For 10 crystals of space group P6_3/mmc, the question is which one has a formation energy of -0.4188 eV/atom within 0.0700 eV/atom. Runs use SevenNet-l3i5 with SevenNet 0.13.0, one crystal at a time.

For each candidate, the mean nearest-neighbour distance is known from earlier calculations:

```
candidate  mean nearest-neighbour distance (Å)
AlBiO3                                    1.98
Fe3Re                                     2.49
AlPt2                                     2.59
GdCuPb                                    2.88
Zn2Ga2O5                                  1.97
LaAlO3                                    1.98
MoN                                       2.17
InNi2                                     2.53
NaLiO2                                    1.94
InNiAu                                    2.68
```

Earlier results for crystals of space group P6_3/mmc show that those with a larger mean nearest-neighbour distance mostly have a higher formation energy. This trend guides the choice of candidates, and it applies only to crystals of space group P6_3/mmc.

The search begins with Fe3Re, whose formation energy comes out at -0.0781 eV/atom. Above target, so a smaller mean nearest-neighbour distance is needed. MoN, at 2.17 Å, gives -0.4181 eV/atom. The value lies within the tolerance, so this crystal is the answer to the search.